The task is to find the share of B replaced by Al at which the volume per atom of BP (zinc blende) reaches 15.7 Å³, within 0.5 Å³. PET-OMAD-S calculations in UPET provide the answer. The setup permits calculations at 0, 25, 50, 75 and 100 % and at no other settings.

At 75 %, the first run yields 18.0 Å³.

The value exceeds the target. A single run gives no direction, so we try 50 % next and get 15.7 Å³. This is close enough to 15.7 Å³ to meet the tolerance, so no further runs follow.